This section looks for a minimum direct gap of 0.21 eV, to within 0.03 eV, among 10 crystals that contain arsenic. The minimum direct gap of each candidate is computed separately with PBEsol+D3 in GPAW 26.7.0. The crystal structures were relaxed beforehand with PBEsol. The known mean atomic mass of the candidates is as follows.

| candidate | structure | mean atomic mass (u) |
|---|---|---|
| Ga3AsP2 | P3m1 | 57.7 |
| Al2SbAs | R3m | 62.7 |
| AlGaInAs3 | P3m1 | 72.7 |
| Mg4ZnCdAs4 | Pm | 57.5 |
| Ga5As3P2 | Imm2 | 63.5 |
| MgGeAs2 | Pna2_1 | 61.7 |
| Al2SbAs | P-4m2 | 62.7 |
| AlGaInAs3 | Imm2 | 72.7 |
| Ga4As3P | Amm2 | 66.8 |
| BAs | zinc blende | 42.9 |

Earlier results for crystals that contain arsenic show that those with a higher mean atomic mass mostly have a smaller minimum direct gap. This trend guides the choice of candidates. We start with MgGeAs2, which gives 0.79 eV. This lies above the target. With its higher mean atomic mass of 66.8 u, Ga4As3P is calculated next and gives 0.76 eV. Above the target, the search moves to a higher mean atomic mass and takes AlGaInAs3 (P3m1) (72.7 u). This gives 0.19 eV. AlGaInAs3 (P3m1) meets the target with 0.19 eV, after three runs.